## Bi4AsTe4Br (C2/m): finding the share of Te replaced by Se that gives the wanted mean nearest-neighbour distance

Here we look for a share of Te replaced by Se that brings the mean nearest-neighbour distance of Bi4AsTe4Br (C2/m) to 2.8886 Å. The tolerance is 0.0070 Å. The runs use PBEsol+D3(BJ) in SIESTA. Pick from 0, 25, 50, 75 and 100 %. Those are the only settings we can run.

First run: at 75 %, we get 2.9159 Å. That is too high. One run does not tell us which way to go, so we try a second setting, 50 %. It gives 2.9308 Å. The last change went the wrong way. So we switch sides and run at 100 %. The result is 2.8894 Å. The search ends here, after three runs, since this result meets the target within the tolerance.